The aim of this part of the work was to locate the thickness of a film with (10-10) faces for which the band gap of CdS (wurtzite) equals 1.650 eV within a tolerance of 0.030 eV. The calculations were carried out with PBE+D3(BJ) in SIESTA. Since runs are possible only at 3.6, 7.2, 10.7 and 14.3 Å, the answer is restricted to these values.

At 14.3 Å, the initial run gives 1.556 eV.

The opening run used an extreme setting and fell short of the target. This left settings on only one side to test, so 10.7 Å was tried next and yielded 1.646 eV.

This is close enough to the target of 1.650 eV to fall within the tolerance, which ended the search.